# Finding the biaxial strain in the (001) plane that gives AlF3 (ReO3 type) a chosen band gap

The question here is which biaxial strain in the (001) plane brings the band gap of AlF3 (ReO3 type) to 12.62 eV, with a tolerance of 0.02 eV. The runs were done with G0W0@PBEsol in VASP 6.6.1. Structure relaxation had been done separately, with PBEsol. We can run the calculations at -3, -2, -1 and 0 %, and at no other settings.

We start at −1 % and obtain 12.41 eV.
The value is below the target. Since one run gives no direction, we try 0 % next, which gives 12.28 eV.
A linear estimate from the last two runs puts the target near −2.6 %. We run at −3 %, the closest setting available, and get 12.62 eV.
That is close enough to the target of 12.62 eV, and the search stops.